Screening crystals of space group Cc for a given Young's modulus

Which of 8 crystals of space group Cc has a Young's modulus of 45 GPa, within 3 GPa? We answer this by calculating the Young's modulus of one candidate after another with PET-OMat-S+D3(BJ) in UPET. Earlier calculations give the formation energy for every candidate, as listed in the following table.

```
candidate     formation energy (eV/atom)
Al2GaAs3                         -0.3685
In3AsP2                          -0.1777
SiGe5P8                           0.1282
Cs3La3Si2Br4                     -1.1832
Hg2SeS                           -0.1678
Cs3La3Si2Cl4                     -1.3451
Ga2Te2Se                         -0.3744
TaNbSb2                          -0.0828
```

Among crystals of space group Cc, a higher formation energy mostly goes with a higher Young's modulus, according to earlier results. The search uses this trend.

The calculation begins with Cs3La3Si2Br4 and yields 19 GPa.

To raise the result, we select Ga2Te2Se, with a higher formation energy of -0.3744 eV/atom. Its value is 47 GPa.

This crystal is therefore the one sought, found after two runs.